Nb2Si3C5 (R3m): finding the strain along [0001] under uniaxial stress that gives a chosen volume per atom

This section determines the strain along [0001] under uniaxial stress at which Nb2Si3C5 (R3m) attains a volume per atom of 11.880 Å³, with a tolerance of 0.010 Å³. All runs use PBEsol in VASP. The settings open to calculation are -2, -1, 0, +1 and +2 %.

The search starts at 0 %, where the value is 11.809 Å³. The value so far is too low. It is known that stretching a crystal usually gives it more volume. The next setting is therefore +1 %, on the side this points to. It gives 11.875 Å³. The result falls within the tolerance around the target. The search is complete after two runs.